Using FLEUR with WC, runs at several values of the strain along [1-100] under uniaxial stress are made until the minimum direct gap of AlInO3 (R32) is within 0.008 eV of 2.627 eV. All calculations start from structures that had already been relaxed with PBEsol. Runs are available only at the following settings: 0, +0.75, +1.5 and +2.25 %.

A first run at +1.5 % yields 2.682 eV. Since the result lies above the target and one run says nothing about the trend, a second run is made at +0.75 %. It yields 2.735 eV.

A linear estimate based on the last two runs suggests +2.28 %. Since +2.25 % is the nearest setting available, that is where the next run goes. It gives 2.627 eV. That is within the tolerance of the target, so the search ends after three runs in total.

Each run described above appears in the table below, in the order in which it was carried out.

| strain (%) | minimum direct gap (eV) |
|---|---|
| 1.5 | 2.682 |
| 0.75 | 2.735 |
| 2.25 | 2.627 |